Notes on biaxial strain in its plane and the target film height of WMoTe4 (single layer)

Question: at which biaxial strain in its plane does the film height of WMoTe4 (single layer) reach 3.98 Å, within 0.01 Å? Calculations with MACE-MPA-0 in MACE are used to find out. The available settings are 0, +1.2, +2.4 and +4.8 %, and no others can be run.

Run 1, at 0 %, yields 4.16 Å. Too high on the first run, which already used an extreme setting. The remaining choices all lie on one side. Trying +1.2 %: 4.12 Å. The last two runs, joined by a straight line, put the target near +5.4 %. Next is +4.8 %, the nearest available, with 3.98 Å. Close enough to 3.98 Å. Stopped after three runs.